### Pressure needed for a given density in LiBi (P4/mmm)

This search varies the pressure for LiBi (P4/mmm). The target is a density of 8.134 g/cm³, give or take 0.040 g/cm³. The calculations use PBEsol in GPAW. Runs are possible only at 0, 1, 2 and 4 GPa.

We start at 0 GPa. The result is 7.763 g/cm³.

So far the result is too low. Since pressure raises the density, the next run uses 1 GPa. The result is 7.960 g/cm³.

The last two runs, joined by a straight line, hit the target near 1.9 GPa. The closest available setting is 2 GPa, which gives 8.145 g/cm³.

The result lies within the tolerance. No further runs are needed.

The following table collects every run, in order of execution.

| pressure (GPa) | density (g/cm³) |
|---|---|
| 0 | 7.763 |
| 1 | 7.960 |
| 2 | 8.145 |